Task: among 12 crystals of space group Amm2, find one with a density of 6.00 g/cm³ ± 0.30 g/cm³. Each candidate is calculated separately with PBEsol in VASP. For all candidates, the mean atomic mass is known in advance:

```
candidate	mean atomic mass (u)
Mg10ZnAs	31.9
ZnCd3Te4	114.1
Zn3GaNi3Sb	70.5
RbP3C5	26.5
Cd4Te3Se	113.9
Na4CrSO8	21.7
Ta3W2N5	98.1
Ca8Bi3AsO2	75.3
Sc3Al2GaN6	28.5
Ga3InAs3P	72.5
LuNiC2	64.4
Zr2TiTaN2	73.2
```

In earlier results for crystals of space group Amm2, mean atomic masses and densities mostly rise together: a higher mean atomic mass, a higher density. The selection follows this trend.

We start with Ca8Bi3AsO2 and obtain 4.99 g/cm³. The value falls short of the target, so the next candidate has a higher mean atomic mass. Cd4Te3Se, at 113.9 u, gives 5.79 g/cm³. This is the crystal that was looked for. Total: two runs.